Here the search is over 12 point defects in crystals that contain mercury for a change in volume per atom of −1.200 %, allowing 0.200 %. The calculations are done one at a time with PBE+D3(BJ) in VASP 6.6.1. From earlier calculations, the distance to the site's neighbours of each candidate is already known:

```
candidate    crystal structure                                                                 defect  mean distance to neighbours (Å)
Hg3SeS2                     C2                                              P-doped, cell of 24 atoms                             2.43
Hg2SiO4                   Fddd                                             Ga-doped, cell of 28 atoms                             1.87
CdHgBr4                  P-4m2      Al-doped, +2% biaxial strain in the (001) plane, cell of 24 atoms                             2.35
HgIBr                    P-4m2                                             Ag-doped, cell of 24 atoms                             2.65
Hg3AsSe4I               P6_3mc                                             Sb-doped, cell of 36 atoms                             2.75
CdHgI4                   P-4m2                                             Te-doped, cell of 24 atoms                             2.78
Ga2Hg2TeSe3               P3m1                                                               12.5% Cd                             2.57
LiHgP                      R3m                        12.5% Se, +3% biaxial strain in the (111) plane                             2.82
HgS                     P3_221                                             Zn-doped, cell of 24 atoms                             2.32
HgO                     P3_221  Cl-doped, −0.75% biaxial strain in the (0001) plane, cell of 24 atoms                             2.53
Hg3TeS2                     C2                                             Br-doped, cell of 24 atoms                             2.83
CdHgI2Br2                P-4m2                                              S-doped, cell of 24 atoms                             2.49
```

Earlier results show that, for point defects in crystals that contain mercury, those with a larger distance to the site's neighbours mostly have a larger change in volume per atom. The choice of candidates follows this.

1. The first candidate is LiHgP with 12.5% Se, with a change in volume per atom of 1.371 %.
2. That is too high, so the next candidate should have a smaller distance to the site's neighbours: P-doped Hg3SeS2, with 2.43 Å. It gives −1.662 %.
3. A linear estimate based on the last two results points to a distance to the site's neighbours of around 2.49 Å. I took S-doped CdHgI2Br2, whose distance to the site's neighbours of 2.49 Å is closest, and got −2.406 %.
4. Against the trend, S-doped CdHgI2Br2 ends up further from the target. That means the distance to the site's neighbours does not account for everything. Since the result is too low, I moved to a crystal with a larger distance to the site's neighbours, namely Ag-doped HgIBr (2.65 Å), which gives −2.324 %.
5. That is too low, so the next candidate should have a larger distance to the site's neighbours: Te-doped CdHgI4, with 2.78 Å. It gives −1.125 %.

So this is the one, and the search ends after five runs.